Question: which of the 10 crystals of space group I-42d has a bulk modulus of 167.79 GPa, within 5.00 GPa? The bulk modulus is calculated with PET-MAD-S 1.6 in UPET 0.3.1, one candidate at a time. Values of mean nearest-neighbour distance from earlier calculations are as follows.

| candidate | mean nearest-neighbour distance (Å) |
|---|---|
| CuSbN2 | 2.038 |
| In2AsP | 2.581 |
| Ge2SnN4 | 1.877 |
| TiSn2N4 | 1.961 |
| LiGaSe2 | 2.450 |
| Hf2SiN4 | 1.838 |
| SiPbC2 | 2.000 |
| NaInS2 | 2.545 |
| AgGaS2 | 2.356 |
| TlAgSe2 | 2.650 |

Among crystals of space group I-42d, a larger mean nearest-neighbour distance has mostly gone with a lower bulk modulus in earlier results. The choice of candidate follows this trend. The first candidate is TlAgSe2. Its bulk modulus: 46.83 GPa. Too low. Next candidate, smaller in mean nearest-neighbour distance: CuSbN2 (2.038 Å), with 136.32 GPa. Since the last result is too low, the next candidate has a smaller mean nearest-neighbour distance: Ge2SnN4, at 1.877 Å, giving 170.18 GPa. This crystal is the one sought, and the search ends.